The aim is to find, among 11 crystals that contain zinc, a crystal whose band gap is 1.9 eV within 0.1 eV. We calculate one candidate after another, using LDA in CP2K. The crystal structures had been relaxed with PBEsol before these calculations.

Each candidate comes with a known mean atomic mass, as listed below.

| candidate | mean atomic mass (u) |
|---|---|
| ZnGeN2 (R3m) | 41.51 |
| Mg2Zn3PbTe6 (P3m1) | 101.46 |
| Mg2Zn3O5 (I-4m2) | 32.47 |
| MgZnGeO4 (Imma) | 32.33 |
| MgZn7Cd2Te10 (Pm) | 99.14 |
| K2CaZnF6 (P4/mmm) | 29.76 |
| Zn6Te2SeS3 (P3m1) | 68.55 |
| ZnCu6Ge (P-6m2) | 64.91 |
| Zn3SnO4 (P3m1) | 47.36 |
| Mg2Zn3SeS4 (R3m) | 45.20 |
| ZnFeNiPb (P4mm) | 96.78 |

To choose the next candidate, we rely on a trend seen in earlier results for crystals that contain zinc: a higher mean atomic mass mostly comes with a smaller band gap.

1. We start with MgZn7Cd2Te10, which gives 0.9 eV.
2. That is too low, so next comes a crystal with a lower mean atomic mass: Zn6Te2SeS3, whose mean atomic mass is 68.55 u. It gives 0.2 eV.
3. For Zn6Te2SeS3 the result moved the wrong way, against the rule of thumb, which shows that the mean atomic mass does not settle everything. The search continues. To bring the result up, we choose Mg2Zn3O5, whose mean atomic mass is lower at 32.47 u. The calculation gives 1.3 eV.
4. To bring the result up, we choose K2CaZnF6, whose mean atomic mass is lower at 29.76 u. The calculation gives 4.5 eV.
5. The result is above the target, so we pick a crystal with a higher mean atomic mass. MgZnGeO4, at 32.33 u, gives 1.9 eV.

Its value matches the target of 1.9 eV within the tolerance, so this is the crystal the search was meant to find.